PBE calculations in SIESTA are used to find at which thickness of a film with (11-20) faces the electron affinity of AlH3 (R-3c) equals 4.49 eV, within 0.06 eV. All calculations start from structures relaxed with PBEsol. The accessible settings are limited to 4.4, 6.6, 8.8 and 11 Å, and no intermediate values can be run.

The search starts at 8.8 Å, which gives 4.30 eV. Since the value is too low and a single run gives no direction, a second run follows at 4.4 Å, giving 3.29 eV. This moved away from the target, so 11 Å, on the other side, is tried next and gives 4.49 eV. Here the result falls within the tolerance, which concludes the search.

The table below gives every run from this study in the order it was carried out.

```
thickness (Å),electron affinity (eV)
8.8,4.30
4.4,3.29
11,4.49
```